Finding the strain along [001] under uniaxial stress at which PbSe (rock salt) reaches a target volume per atom

The question is which strain along [001] under uniaxial stress gives PbSe (rock salt) a volume per atom of 30.499 Å³, with a tolerance of 0.040 Å³. PBE calculations in GPAW settle it. The choice is limited to 0, +1.2, +2.4 and +3.6 %, since calculations are possible at these settings and at no others.

A first run at +1.2 % yields 30.198 Å³.

It is known that stretching a crystal usually gives it more volume. Because the current value is too low, the next run used +2.4 % and obtained 30.488 Å³.

Since the result is within the tolerance, the search ends.